### Solution: the biaxial strain in its plane needed for a given band gap of BiTeI (single layer)

We look for the biaxial strain in its plane that brings the band gap of BiTeI (single layer) to 2.04 eV, allowing a deviation of 0.01 eV. Each run uses HSE03 in VASP. Before these calculations, the structures had been relaxed with PBEsol. The available settings are -1, 0, +1 and +2 %, and no other values can be run.

We start at 0 %. The result is 1.97 eV. The first result falls short of the target. A second point is needed to see the direction, so we calculate at +1 % and get 1.89 eV. A linear estimate based on the last two runs gives about -0.9 %. Running at the nearest setting, -1 %, yields 2.04 eV. That result is close enough to 2.04 eV, and the search stops after three runs.

To close, the runs are gathered in one table, kept in the order in which they were made.

| strain (%) | band gap (eV) |
|---|---|
| 0 | 1.97 |
| 1 | 1.89 |
| -1 | 2.04 |